## Adjusting biaxial strain in the (0001) plane to reach a set volume per atom for Ti3Co3SiGe2 (P-62m)

Objective: a volume per atom of 12.989 Å³ ± 0.030 Å³ for Ti3Co3SiGe2 (P-62m), reached by adjusting the biaxial strain in the (0001) plane. Method: MACE-MPA-0, run in MACE. The available settings are limited to -4.5, -3, -1.5 and 0 %, and no runs are possible in between.

Starting at 0 %, the result is 13.491 Å³. The result so far is too high, and stretching a crystal usually gives it more volume. On that basis the search continues with -1.5 %, which returns 13.352 Å³. By a linear estimate the target lies at about -5.4 %. The nearest setting, -4.5 %, is run next and gives 12.990 Å³. The search ends here, since the result is close enough to the target. Total: three runs.